Finding the thickness of a film with (11-20) faces that gives ZnInAsSe (R3m) a chosen mean nearest-neighbour distance

We want to find the thickness of a film with (11-20) faces at which the mean nearest-neighbour distance of ZnInAsSe (R3m) comes to 2.4711 Å, to within 0.0010 Å, and use PBEsol calculations in the unnamed code for this purpose. It is worth keeping in mind that the runs are limited to a fixed set of settings, namely 4.2, 8.3, 12.5 and 16.7 Å.

A first calculation at 16.7 Å yields 2.4733 Å.

Since the first run, made at the end of the range, gave a value that was too high, every setting that could lower it lies on the same side. We take 12.5 Å next and find 2.4709 Å.

With this value inside the tolerance, the search is complete after two runs.